Point defects in crystals that contain nitrogen and the search for a wanted change in volume per atom

This section searches 13 point defects in crystals that contain nitrogen for a change in volume per atom of −1.16 %, with a tolerance of 0.20 %. We compute the change in volume per atom of one candidate after another with r2SCAN in the unnamed code. The table below lists the distance to the site's neighbours for every candidate, taken from earlier calculations.

```
candidate,crystal structure,defect,mean distance to neighbours (Å)
Zr3CN2,C2/m,"Si-doped, cell of 24 atoms",2.466
Sc3Ga2InN6,P3m1,"O-doped, cell of 48 atoms",2.263
InB2N3,Cmc2_1,"Si-doped, cell of 48 atoms",1.751
Zr2CN,R-3m,"Si-doped, cell of 32 atoms",2.476
Sc3InN,Pm-3m,12.5% Pb,3.171
InAlN2,Cm,"P-doped, cell of 32 atoms",2.317
Sc3InN4,C2/m,"Ge-doped, cell of 32 atoms",2.137
TaW2Mo2N5,P-6m2,5% C,2.183
Hf5C3N2,R-3m,"S-doped, cell of 30 atoms",2.509
Hf5N4,R-3m,"Ta-doped, cell of 36 atoms",2.274
BeSiN2,Pna2_1,"B-doped, cell of 64 atoms",1.621
ZrHf2Ti2N5,C2/m,"Nb-doped, cell of 30 atoms",2.278
NbMoN2,Pmm2,"W-doped, cell of 32 atoms",2.173
```

The choice of candidates draws on earlier results for point defects in crystals that contain nitrogen: within this group, a larger change in volume per atom mostly accompanies a larger distance to the site's neighbours. We take Si-doped InB2N3 first and obtain a change in volume per atom of 2.13 %. This result is too high, so we turn to a crystal with a smaller distance to the site's neighbours: B-doped BeSiN2, whose distance to the site's neighbours is 1.621 Å. It gives −1.22 %. The search ends with B-doped BeSiN2, whose value of −1.22 % matches the target.